**Work function screening of films that contain silicon**

The task is to find which of 10 films that contain silicon has a work function of 4.3 eV, within 0.1 eV. We calculate the work function one candidate at a time with r2SCAN in VASP.

Earlier calculations supply the mean nearest-neighbour distance for every candidate. The table collects these values.

| candidate | crystal structure | film | mean nearest-neighbour distance (Å) |
|---|---|---|---|
| Zr3Ru2MoSi3(010) | Amm2 | 17.7 Å | 2.5701 |
| Ni2PtSi4(11-20) | R-3m | 7.3 Å | 2.2970 |
| BSi2As(110) | I-42d | 7.2 Å | 2.0397 |
| TiTaSi2Ge2(100) | C2 | 6.4 Å | 2.5648 |
| CaSi2(11-20) | R-3m | 5.8 Å | 2.5579 |
| SrSi2(110) | I4_1/amd | 4.7 Å | 2.6093 |
| TiIrSi2(001) | P2_1/m | 6.0 Å | 2.3918 |
| YRu2Si2(100) | I4/mmm | 4.1 Å | 2.4494 |
| BaAlSi(11-20) | P-6m2 | 6.4 Å | 2.7630 |
| NiRu2Si2Ge(110) | P4/mmm | 4.2 Å | 2.4292 |

Among films that contain silicon, those with a larger mean nearest-neighbour distance mostly have a smaller work function, according to earlier results. We use this to choose the next candidate. We start with Zr3Ru2MoSi3(010), which gives 3.9 eV. The result falls short of the target. We move to a smaller mean nearest-neighbour distance and take YRu2Si2(100) (2.4494 Å), which yields 4.3 eV. This crystal meets the target of 4.3 eV, so the search ends after two runs.